Which of 11 silicon-doped crystals has a substitution energy of 0.98 eV within 0.20 eV? To answer this, the substitution energy was calculated candidate by candidate using LDA in VASP. The candidates and their changes in volume per atom, as obtained in earlier calculations, are as follows.

```
candidate   crystal structure                      defect  change in volume (%)
Ga3As2N                  P3m1  Si-doped, cell of 24 atoms                 -0.63
Al4InSbAs4               Imm2  Si-doped, cell of 30 atoms                 -0.24
C                     diamond  Si-doped, cell of 54 atoms                  3.01
TiAl2                I4_1/amd  Si-doped, cell of 24 atoms                 -0.94
AlInAsP                   R3m  Si-doped, cell of 28 atoms                 -2.41
Ta3AlC2              P6_3/mmc  Si-doped, cell of 48 atoms                 -0.45
B2PN                      R3m  Si-doped, cell of 28 atoms                 -0.04
CeOs4P12                 Im-3  Si-doped, cell of 34 atoms                  0.30
YScAl2N4                 P2/m  Si-doped, cell of 32 atoms                 -1.07
GaAlN2                  P-4m2  Si-doped, cell of 32 atoms                  5.16
GaIn3O6                    R3  Si-doped, cell of 40 atoms                 -0.51
```

Earlier results for silicon-doped crystals show that those with a larger change in volume per atom mostly have a higher substitution energy. This trend guided the choice of candidates. For Si-doped Al4InSbAs4, the first candidate, the calculated substitution energy is 1.55 eV. The value lies above the target. Si-doped Ga3As2N, whose change in volume per atom is smaller at -0.63 %, was calculated next and gives 1.04 eV. The result matches the target of 0.98 eV within the tolerance, so this is the crystal sought.